The search covers 14 crystals of two elements. For each candidate, the unnamed code calculates the minimum direct gap with HISS. The target is 4.4 eV, with a tolerance of 0.3 eV. The crystal structures were relaxed beforehand with HSE06+D3. The following table lists the mean atomic mass of the candidates, which is already known.

```
candidate,mean atomic mass (u)
Se2C (P4_2/mnm),57
CS2 (rutile),25
HgO (Pnma),108
Bi2Te3 (R3m),160
GaSe (R3m),74
WSe2 (P6_3/mmc),114
CO2 (rutile),15
PtS2 (CdI2 type),86
SnF4 (C2/c),39
ZrS3 (P2_1/m),47
SiS2 (CdI2 type),31
CO2 (Cmce),15
Se2C (rutile),57
CS2 (Pbcn),25
```

In earlier results for crystals of two elements, the mean atomic mass and the minimum direct gap mostly move in opposite directions. Candidates with a higher mean atomic mass are therefore expected to have a smaller minimum direct gap. This guides the choice.

The first calculation is for SiS2. The minimum direct gap is 3.3 eV. The value falls short of the target. A crystal with a lower mean atomic mass is chosen next: CO2 (Cmce), at 15 u. It gives 9.8 eV. This result is too high. The next candidate therefore has a higher mean atomic mass. It is CS2 (rutile), with a mean atomic mass of 25 u. Its result is 4.4 eV. Its result matches the target of 4.4 eV within the tolerance. This crystal is the one sought.